**Share of Cl replaced by I as a control on the lattice parameter c of Cs4GeSnCl12 (R-3m)**

For Cs4GeSnCl12 (R-3m), the question is which share of Cl replaced by I yields a lattice parameter c of 38.47 Å within 0.20 Å. Calculations with r2SCAN+D3(BJ)-ATM, carried out in the unnamed code, provide the answer. No settings other than 0, 8.3, 58.3, 91.7 and 100 % were considered in the runs.

The search opens with a run at 0 %, which gives 35.65 Å. With the extreme setting already giving too low a value, the search can only proceed in one direction. The next run therefore uses 8.3 %, and the value it gives is 36.02 Å. A straight line through the last two runs reaches the target at about 63.3 %. The nearest available setting is 58.3 %, which gives 38.61 Å. This meets the target of 38.47 Å within the tolerance, which concludes the search after three runs.

The table below lists every run described above, in the order in which it was carried out.

```
share replaced (%)  c (Å)
0                   35.65
8.3                 36.02
58.3                38.61
```